At which share of Cl replaced by Br does the density of ZrCl4 (P2/c) come to 3.94 g/cm³, to within 0.07 g/cm³? This question is addressed through PBE+D3(BJ) calculations carried out in GPAW. Only the settings 0, 37.5, 50, 75 and 100 % are open to calculation in the present work.

The initial run was made at 50 % and produced 3.57 g/cm³. The value falls short of the target, but from one run it cannot be told which way to go. A second calculation at 75 % was carried out for this reason and yielded 3.91 g/cm³. This value agrees with the target of 3.94 g/cm³ within the tolerance, and the search ends here.